To find the pressure for which the mean nearest-neighbour distance of Mg3Zn2Cd3S8 (C2/m) equals 2.551 Å within 0.003 Å, we run a series of vdW-DF-cx calculations in SIESTA. Runs can be carried out at 0, 1.5, 3, 4.5 and 6 GPa but not in between or beyond these settings.

We start at 0 GPa, which gives 2.603 Å. It is well established that pressure usually brings the atoms closer together. With the current value too high, the sensible next choice is 3 GPa, and it yields 2.573 Å. A linear estimate through the two most recent results points to about 5.2 GPa. At 4.5 GPa, the nearest setting available, we get 2.561 Å. From a linear estimate based on the last two runs, the target lies at about 5.7 GPa. Running at 6 GPa, the nearest available setting, yields 2.550 Å. Since this lies within the tolerance, no further runs are needed.